Problem: which of 11 crystals that contain niobium has a mean nearest-neighbour distance of 2.88 Å, within 0.02 Å? The mean nearest-neighbour distance is calculated with PBEsol in Quantum ESPRESSO 7.5, one candidate at a time. Each candidate's mean atomic mass is listed here:

```
candidate       structure  mean atomic mass (u)
NbO2                 Pbcn                 41.63
ScNbC2             P4/mmm                 40.47
TiNbV2Si4            Pmmm                 44.37
Nb3In               Fm-3m                 98.38
NbCoIrRu             Pmmm                111.28
Ti3Nb2Cu5            P3m1                 64.71
TaNbP2               P3m1                 83.95
Ba3CaNb2O9       P6_3/mmc                 52.12
SrZr2Nb2Pb2O12       R-3m                 55.91
ZrTiNb2N4             R3m                 47.62
NbW                  Cmme                138.37
```

For crystals that contain niobium, earlier results suggest that a higher mean atomic mass mostly comes with a larger mean nearest-neighbour distance. The candidates are picked with this in mind.

1. The first candidate is Ti3Nb2Cu5, with a mean nearest-neighbour distance of 2.62 Å.
2. Since the value is too low, the search moves to a higher mean atomic mass. The choice is Nb3In (98.38 u), which gives 2.87 Å.

The search therefore ends here, after two runs, with the crystal that reaches 2.88 Å.